### Matching a given maximum zone-centre phonon frequency without LO shift among crystals that contain carbon

Calculations with PBEsol in the unnamed code are used to identify, among 12 crystals that contain carbon, a crystal with a maximum zone-centre phonon frequency without LO shift of 574.7 cm⁻¹, within 50.0 cm⁻¹. Candidates are taken one at a time. The mean nearest-neighbour distance of each candidate, known from earlier calculations, is listed in the following table.

```
candidate,structure,mean nearest-neighbour distance (Å)
CaC2,I4/mmm,1.6862
Si3CO8,R3m,1.4999
HfAlCN,R3m,2.1698
ZrVWC2,R3m,2.1221
Li2YB2C,I4/mmm,1.9270
Sc3InC,Pm-3m,2.4377
ThCN,C2/m,1.9809
Zr3CN2,Immm,2.2893
NbVCN,Pmm2,2.1347
Ti2C,R-3m,2.0954
WSiC2,I-42d,1.9269
Zn2Ni6C,Fm-3m,2.0048
```

Previous results for crystals that contain carbon show mean nearest-neighbour distance and maximum zone-centre phonon frequency without LO shift varying in opposite directions in most cases, those with a larger mean nearest-neighbour distance having a lower maximum zone-centre phonon frequency without LO shift. This was used to direct the search.

The search begins with Li2YB2C, which gives 1404.0 cm⁻¹. The result lies above the target, so Sc3InC, whose mean nearest-neighbour distance is larger at 2.4377 Å, is calculated next. It yields 450.6 cm⁻¹. The straight line through the two latest results indicates a mean nearest-neighbour distance of about 2.3712 Å. Among those left, Zr3CN2, at 2.2893 Å, is nearest. It yields 581.5 cm⁻¹. Its value lies within the tolerance, and it is thus the crystal sought.